At which pressure does the volume per atom of GeSnO2 (Cmc2_1) reach 15.8 Å³, within 0.1 Å³? Calculations with optB88-vdW in SIESTA 5.4.2 answer this. Calculations can be run at 0, 1.5, 3 and 4.5 GPa and at no other settings.

At 0 GPa, the first calculation gives 17.0 Å³.

The value is too high, and pressure lowers the volume per atom. The next setting is therefore 1.5 GPa, with a result of 16.2 Å³.

The direction was right but the step too short. Going further, to 4.5 GPa, gives 15.3 Å³.

The linear estimate from the last two runs is about 2.8 GPa. The next run uses the nearest available setting, 3 GPa, and gives 15.7 Å³.

The result lies within the tolerance of the target, and the search stops after four runs.

All runs from the steps above are collected here in the order of execution.

| pressure (GPa) | volume per atom (Å³) |
|---|---|
| 0 | 17.0 |
| 1.5 | 16.2 |
| 4.5 | 15.3 |
| 3 | 15.7 |